Selecting from crystals of three elements by density

From a set of 12 crystals of three elements, a crystal with a density of 7.509 g/cm³, within 0.400 g/cm³, is to be found. For this, MACE-MPA-0 calculations in MACE are carried out on one candidate after another. For all candidates, the mean atomic mass is available beforehand, as listed below.

```
candidate	mean atomic mass (u)
AlGa8Ni6 (R-3)	62
HfPdSi (Pnma)	104
Hf5NbN6 (P-3m1)	89
MgZnO2 (P-4m2)	30
YGaO3 (I4/mcm)	41
FeSO4 (Cmcm)	25
Hf4Co7Ge6 (Im-3m)	92
Si5Sn2Pb (Cmm2)	73
CsBaI3 (Cmcm)	130
In2AgAu (P3m1)	134
PdPt5Ge3 (Amm2)	144
VBiO3 (P4mm)	62
```

The choice of the next candidate is guided by earlier results for crystals of three elements, in which a higher mean atomic mass is mostly accompanied by a higher density. The first crystal taken up is Hf4Co7Ge6, and its density is found to be 10.783 g/cm³. Because the result lies above the target, the choice falls on a crystal with a lower mean atomic mass, namely AlGa8Ni6 (62 u). The calculated value is 7.337 g/cm³. This lies within the tolerance, and the crystal is accordingly the one being looked for.